**Screening films with (11-20) faces for a target surface energy**

The target was a surface energy of 2.04 J/m², within 0.07 J/m². The candidates were 12 films with (11-20) faces. I calculated one at a time, with PET-OMat-S in UPET 0.3.1. Here is the mean nearest-neighbour distance of each candidate from earlier calculations.

| candidate | crystal structure | film | mean nearest-neighbour distance (Å) |
|---|---|---|---|
| Al4InSb5(11-20) | R3m | 8.9 Å | 2.701 |
| Li2S(11-20) | P6_3/mmc | 5.8 Å | 2.306 |
| GaInSbAs(11-20) | P3m1 | 4.4 Å | 2.541 |
| AlCo(11-20) | R-3m | 9.4 Å | 2.448 |
| Ga4InSb5(11-20) | R3m | 6.7 Å | 2.704 |
| TiAl2Ni3(11-20) | P-3m1 | 4.1 Å | 2.424 |
| AlN(11-20) | P6_3/mmc | 13.2 Å | 1.899 |
| TaWN2(11-20) | P-6m2 | 7.3 Å | 2.123 |
| CrAuO2(11-20) | R-3m | 7.6 Å | 1.992 |
| CrTe(11-20) | NiAs type | 8.3 Å | 2.755 |
| KMgAs(11-20) | P6_3mc | 4.5 Å | 2.706 |
| AlAg(11-20) | R-3m | 4.4 Å | 2.801 |

Earlier results for films with (11-20) faces show that those with a larger mean nearest-neighbour distance mostly have a lower surface energy. I used that to pick the next candidate. The first candidate was Li2S(11-20). Its surface energy came out at 0.46 J/m². The value was too low, so the next candidate needed a smaller mean nearest-neighbour distance. AlN(11-20) has 1.899 Å. Its result was 2.00 J/m². This one fits, so I stopped here.